Searching among crystals of space group P3m1 for a chosen shear modulus

Which of 9 crystals of space group P3m1 has a shear modulus of 9 GPa, within 1 GPa? To answer this, SevenNet-0 calculations are run in SevenNet 0.13.0 on one candidate after another.

The volume per atom of each candidate, known from earlier calculations, is listed in the table below.

```
candidate   volume per atom (Å³)
Si3Sn2C5                    12.8
MgHgTeSe                    32.4
In3TlP4                     27.1
Al2PN                       14.9
TaNb2Co8Mo                  12.6
ScGaIn4N6                   15.1
AlCo3Cu4                    11.9
Mg2TeS                      28.4
AlBSbN                      14.0
```

Earlier results for crystals of space group P3m1 indicate that a larger volume per atom mostly goes together with a lower shear modulus. The choice of candidates was based on this.

1. Starting with AlBSbN, the calculated shear modulus is 34 GPa.
2. The value exceeds the target, and the search therefore moves to a larger volume per atom. For In3TlP4, with a volume per atom of 27.1 Å³, the result is 24 GPa.
3. This is too high, so a crystal with a larger volume per atom is tried next: MgHgTeSe, whose volume per atom is 32.4 Å³. It gives 10 GPa.

The result agrees with the target of 9 GPa within the tolerance, and the search among the crystals ends here.